The aim here is to find the strain along [001] under uniaxial stress at which ZrTa2 (I4/mmm) has a Fermi velocity of 4.070 ×10⁵ m/s, give or take 0.020 ×10⁵ m/s. Each run uses rSCAN in GPAW 26.7.0. Structure relaxation was done separately, with PBEsol, ahead of the calculations reported here. The available settings are limited to -3, -1.5, 0, +1.5 and +3 %.

At 0 %, the first result is 3.962 ×10⁵ m/s. The value is too low so far. One run is not enough to tell which direction helps, so we try -3 % next, which gives 3.735 ×10⁵ m/s. A linear estimate from the last two runs points to about +1.4 %. The closest setting we can use is +1.5 %, and it gives 4.014 ×10⁵ m/s. By a linear estimate from the last two points, the target sits at about +2.4 %. The run at +3 %, the closest available, gives 4.058 ×10⁵ m/s. This result is within tolerance, and the search is done.

For reference, the runs described so far are collected below in the order in which they were made.

\begin{tabular}{lr}
\hline
strain (\%) & mean Fermi velocity (×10⁵ m/s) \\
\hline
0 & 3.962 \\
-3 & 3.735 \\
1.5 & 4.014 \\
3 & 4.058 \\
\hline
\end{tabular}